Take 10 crystals that contain gallium. We look for an effective hole mass of 0.200 mₑ, with a tolerance of 0.020 mₑ. We calculate one crystal after another with r2SCAN in VASP.

From earlier calculations, we already know the minimum direct gap of each candidate. Here they are.

| candidate | minimum direct gap (eV) |
|---|---|
| Al5GaAs6 (Cm) | 1.939 |
| Sc5GaN6 (P-6m2) | 1.926 |
| Al5GaAs5P (Cm) | 2.055 |
| Sc6GaInN8 (C2) | 1.359 |
| ScAl2GaN4 (P3m1) | 3.388 |
| Ga5InAs6 (P3m1) | 0.447 |
| GaB2As3 (Imm2) | 1.132 |
| Al3Ga2Sb5 (Imm2) | 1.225 |
| GaB2PN2 (I-4m2) | 1.197 |
| Al2GaInP4 (Pm) | 1.844 |

Here is a rule of thumb for crystals that contain gallium. When the minimum direct gap is larger, the effective hole mass is mostly larger, too. Earlier results support this, and we use it to choose.

We start with Sc5GaN6. The result is 0.332 mₑ. The value is above the target. Next comes a crystal with a smaller minimum direct gap: Sc6GaInN8, at 1.359 eV. Its result is 0.587 mₑ. That is a step back. Sc6GaInN8 moved away from the target, against the trend. So the minimum direct gap alone does not decide it. We are above the target. We therefore move to a smaller minimum direct gap. The candidate Ga5InAs6 has 0.447 eV and gives 0.127 mₑ. We fell short. So we pick GaB2As3, which has a larger minimum direct gap of 1.132 eV. The result is 0.205 mₑ. This is close enough to 0.200 mₑ. So this crystal is the one we wanted.